The aim is a crystal among 9 crystals of space group P31m whose minimum direct gap is 0.65 eV, within 0.10 eV. The minimum direct gap is obtained with PBEsol in VASP for one candidate after another.

Earlier calculations give the volume per atom for every candidate, as listed below.

```
candidate   volume per atom (Å³)
Al2GaB3N6                    8.3
SiGe5Sn3C9                  13.0
Al3GaB2N6                    8.9
Sc2AlGa3N6                  12.1
Al3GaB2As6                  19.5
Al3GaB2P6                   17.1
Ga5InN6                     12.0
Al2In3BN6                   12.0
ScAl2Ga3N6                  11.5
```

Among crystals of space group P31m, a larger volume per atom has mostly gone with a smaller minimum direct gap in earlier results. The search uses this to pick the next candidate.

First, Al3GaB2N6 is calculated: 3.85 eV. This is too high, so a crystal with a larger volume per atom is next: Al3GaB2As6, at 19.5 Å³. It gives 0.53 eV. By a straight line through the two latest results, the target lies near a volume per atom of 19.1 Å³. The nearest remaining candidate is Al3GaB2P6, with 17.1 Å³, which gives 1.31 eV. Closest result: Al3GaB2As6, with 0.53 eV. According to the results and the search rule, the wanted volume per atom lies between 17.1 Å³ and 19.5 Å³. None of the untried candidates has a value there.